**Matching a wanted surface energy within films that contain selenium**

To find which of 14 films that contain selenium reaches a surface energy of 0.48 J/m² (within 0.03 J/m²), I ran PBEsol in VASP on one candidate after another. I collected the mean nearest-neighbour distance of the candidates from earlier calculations in this table:

| candidate | crystal structure | film | mean nearest-neighbour distance (Å) |
|---|---|---|---|
| Bi2SeO2(101) | I4/mmm | 11.1 Å | 2.35 |
| Sb2Te2Se(010) | C2/m | 4.2 Å | 2.66 |
| Cd4Te2SeS(010) | Cm | 6.6 Å | 2.59 |
| Mg3Se2S(010) | Cmc2_1 | 7.2 Å | 2.43 |
| NaNbSe2(11-20) | P6_3/mmc | 3.5 Å | 2.65 |
| Zn5Te2Se3(100) | Imm2 | 4.1 Å | 2.41 |
| Cd4HgSe4S(11-20) | R3m | 6.4 Å | 2.56 |
| Mg2SeS(100) | Pmmn | 5.6 Å | 2.56 |
| Zn5TeSe2S2(100) | Imm2 | 8.0 Å | 2.35 |
| MgZnSe2(11-20) | P3m1 | 10.2 Å | 2.44 |
| Co2SbAsSe2(001) | P2_1 | 17.4 Å | 2.35 |
| Hg4TeSeS2(010) | Cm | 10.8 Å | 2.56 |
| FeSe(11-20) | NiAs type | 7.4 Å | 2.34 |
| Te8Se(100) | C2 | 14.8 Å | 2.79 |

Earlier results for films that contain selenium suggest that the surface energy is mostly lower when the mean nearest-neighbour distance is larger. That guided my choice.

I began with FeSe(11-20). Its surface energy comes out at 0.75 J/m². Since the value is too high, the next choice is MgZnSe2(11-20), whose mean nearest-neighbour distance is larger at 2.44 Å. The result is 0.39 J/m². Linearly, the last two results point to a mean nearest-neighbour distance of about 2.42 Å. The nearest remaining crystal is Zn5Te2Se3(100) with 2.41 Å. It comes out at 0.30 J/m². That result for Zn5Te2Se3(100) goes against the trend, so the mean nearest-neighbour distance alone doesn't decide it. I continued from this point. To bring the value up, Bi2SeO2(101) is chosen for its smaller mean nearest-neighbour distance (2.35 Å). Result: 0.51 J/m². This crystal is the one I was searching for.